Here we look for a crystal with a minimum direct gap of 3.5 eV, within 0.1 eV, among 12 crystals of four elements. One candidate at a time is calculated with optB88-vdW using CP2K 2026.2. As a preparation step, all crystal structures were relaxed with PBEsol. The mean atomic mass of each candidate is already known, as listed in the table below.

| candidate | structure | mean atomic mass (u) |
|---|---|---|
| Sr2TiSnO6 | Fm-3m | 43.78 |
| ZrPbSeO2 | P4/mmm | 81.88 |
| YSc2InN4 | R-3m | 43.71 |
| Ba2ZrTiO6 | P4/mmm | 50.97 |
| Al2GaBN4 | P3m1 | 23.82 |
| LuScInN3 | I4mm | 62.79 |
| ZnCu2GeS4 | I-42m | 49.17 |
| Li6HS2Cl | C2 | 14.22 |
| Sc2GaIn2N5 | R3m | 45.93 |
| Zn5TeSe2S2 | Imm2 | 67.66 |
| LaYV2O8 | I-4m2 | 38.14 |
| LaYGa2O6 | P4/mmm | 46.33 |

For crystals of four elements, earlier results show a common pattern: when the mean atomic mass is higher, the minimum direct gap is mostly smaller. Let's use that to pick candidates.

First on the list is Sc2GaIn2N5, which gives a minimum direct gap of 1.5 eV.

This is too low, so a crystal with a lower mean atomic mass is taken next: Li6HS2Cl, with 14.22 u. It gives 4.1 eV.

Using a straight line through the two latest results, the estimate is a mean atomic mass of about 21.54 u. Of the candidates left, Al2GaBN4 (23.82 u) is closest, and its result is 3.5 eV.

This crystal matches the target, which ends the search after three runs.